The aim was to find the biaxial strain in the (0001) plane at which the strain normal to the plane of NbReSe2S2 (P-6m2) reached −0.20 %, within 0.03 %. Calculations with PBE+D3(BJ) in VASP 6.6.1 were used to answer this. Calculations could be carried out only at -3, -1.5, +1.5 and +3 %.

The search began at +3 %, which gave −0.37 %. At this point the result was too low. It is known that a crystal that is stretched in a plane usually gets thinner across it. The search therefore moved to −1.5 %, which gave 0.15 %. Following a straight line through the last two points, the target was expected at about +1.5 %. The next run, at +1.5 %, gave −0.18 %. The result lay close enough to the target of −0.20 %, so the search stopped here.